## Adjustment of the biaxial strain in the (0001) plane for a chosen mean nearest-neighbour distance of TiMoS4 (P-6m2)

This section determines the biaxial strain in the (0001) plane at which TiMoS4 (P-6m2) has a mean nearest-neighbour distance of 2.431 Å, to within 0.001 Å, using r2SCAN+D3(BJ) calculations in VASP. I could run the calculations only at the following settings: -1, 0, +1 and +2 %.

The starting point was 0 %, where the value came out as 2.413 Å. It is known that stretching a crystal usually moves its atoms apart. Because the current value was too low, this pointed to +2 % as the next setting, and the run there gave 2.431 Å. Since this value lies within the tolerance, no further runs were needed, and the search took two runs in total.